### Candidates among crystals that contain boron for a wanted volume per atom

I looked for a volume per atom of 13.98 Å³, within 0.30 Å³, among 10 crystals that contain boron. Each candidate was calculated in turn, using optB86b-vdW in VASP 6.6.1.

The table lists the mean atomic mass of each candidate. These values were known beforehand.

```
candidate	structure	mean atomic mass (u)
VB2	P6/mmm	24.19
BN	R3m	12.41
B2AsN	P-4m2	27.64
LiAgB2Se4	I-4	56.54
CaPt6B2	P6/mmm	136.91
NbB2	P6/mmm	38.18
AgSiB	P6_3/mmc	48.92
BAsO4	I-4	24.95
LiAgB2S4	I-4	33.08
BP	P-6m2	20.89
```

Among crystals that contain boron, a higher mean atomic mass mostly goes with a larger volume per atom. That guides the choice here.

1. The first run was for LiAgB2Se4. It gave a volume per atom of 18.50 Å³.
2. That is too high, so I picked a crystal with a lower mean atomic mass: BN, at 12.41 u. It gave 8.81 Å³.
3. A straight line through the last two results puts the target at a mean atomic mass of about 35.96 u. Of those left, NbB2 comes nearest, at 38.18 u. It gave 9.23 Å³.
4. That falls short. A crystal with a higher mean atomic mass should help, so I ran AgSiB, whose mean atomic mass is 48.92 u. It gave 14.14 Å³.

That matches 13.98 Å³ within the tolerance. This is the one. It took four runs.